Among 12 crystals that contain antimony, the search looks for one with a formation energy of -1.35 eV/atom, within 0.02 eV/atom. Each candidate is calculated separately with PBE in GPAW. The mean atomic mass of each candidate is already known and is listed below.

```
candidate       structure  mean atomic mass (u)
AlGaSbN              P3m1                 58.12
InGeSbS4            I-4m2                 62.49
CeTi2Ga2Sb           P4mm                 82.84
MgSiSb2               R3m                 73.98
InAlSb2             P-4m2                 96.33
AlGa2InSb4           Pmm2                 96.04
Cd3SbP               Cmme                 97.99
CrSbO3                R32                 44.35
HfHgSbN              P3m1                128.71
In2SbP               C222                 95.59
AlGaSbAs       I2_12_12_1                 73.35
CdHg3Sb4S8Cl4          Pm                 79.97
```

Earlier results for crystals that contain antimony show that those with a higher mean atomic mass mostly have a higher formation energy. The search uses this to choose the next candidate.

Calculation of InGeSbS4 comes first and gives -0.25 eV/atom. Since the value is above the target, a crystal with a lower mean atomic mass is chosen next. This is CrSbO3, at 44.35 u, and it gives -1.35 eV/atom. The result is close enough to the target, and the search stops at this crystal.